The goal was to find, among 11 crystals of space group C2/c, a crystal with a formation energy of -1.58 eV/atom, give or take 0.09 eV/atom. Candidates were calculated one by one with PBEsol in Quantum ESPRESSO 7.5. The known mean atomic mass of the candidates is shown in the following table.

| candidate | mean atomic mass (u) |
|---|---|
| Li2TaNbO6 | 38 |
| CuAu2 | 152 |
| TiTaWC3 | 75 |
| Sc3GaN4 | 33 |
| AlInS2 | 51 |
| Sc3Ga2InN6 | 39 |
| KNaTiO3 | 26 |
| LaNbSe4 | 91 |
| SbO2 | 51 |
| Al2Ge2O7 | 28 |
| Hg2P3Cl | 88 |

The choice of candidates drew on a pattern seen earlier in crystals of space group C2/c: where the mean atomic mass was higher, the formation energy was mostly higher as well.

The calculation for AlInS2, the first candidate, gave -0.80 eV/atom. Since the value was above the target, KNaTiO3 was tried next, with a lower mean atomic mass of 26 u. The result was -2.51 eV/atom. The last two points, on a straight line, placed the target at a mean atomic mass of about 40 u. Among those left, Sc3Ga2InN6 with 39 u came closest. Its result was -1.04 eV/atom. Fitting a straight line to the two latest results gave a mean atomic mass of about 34 u. The nearest remaining candidate, Sc3GaN4 with 33 u, yielded -1.58 eV/atom. The match was close enough to -1.58 eV/atom, and the search among the crystals ended with this one.